### Search among crystals of space group P4/mmm for a given elastic constant C11

Which of 11 crystals of space group P4/mmm comes to an elastic constant C11 of 92 GPa, within 6 GPa? Calculations with PW91 in SIESTA, made one candidate at a time, answer this.

The volume per atom of each candidate is known from earlier calculations and is listed in the following table.

```
candidate  volume per atom (Å³)
Sr2NbSnO6                 14.16
LiLaAg2                   23.13
LuIn2Ge                   22.93
GaH2F                     12.01
Ba2SnPbO6                 15.88
LuIn2Si                   22.17
Ta2Cu                     18.02
InH2F                     15.82
LuAlIn2                   22.50
LaZnPt2                   19.66
Cd2SeS                    22.39
```

The choice was guided by earlier results for crystals of space group P4/mmm, in which a larger volume per atom mostly came with a lower elastic constant C11.

A first calculation for Ta2Cu gave 249 GPa. As the result was above the target, the next candidate needed a larger volume per atom. LiLaAg2, with 23.13 Å³, gave 84 GPa. A straight line through the last two results put the target at a volume per atom of about 22.88 Å³. Of the remaining candidates, LuIn2Ge came nearest (22.93 Å³) and gave 94 GPa. This crystal is the one that was sought, and the search ended after three runs.